### Determination of the thickness of a film with (110) faces that sets the ionisation energy of NaAlAsI (Fmmm)

The aim is to find the thickness of a film with (110) faces at which NaAlAsI (Fmmm) has an ionisation energy of 4.620 eV, within 0.010 eV. The ionisation energy is calculated with HSE06@PBE in GPAW. Before these calculations, all structures had been relaxed with PBE. For this search, runs are limited to 5.9, 8.8, 11.7 and 14.7 Å.

Run 1 is made at 8.8 Å. Result: 4.730 eV.

Since the value is too high and its dependence on the setting is not yet known, a second run is made at 14.7 Å. It gives 4.624 eV.

The result matches 4.620 eV within the tolerance. The search ends here.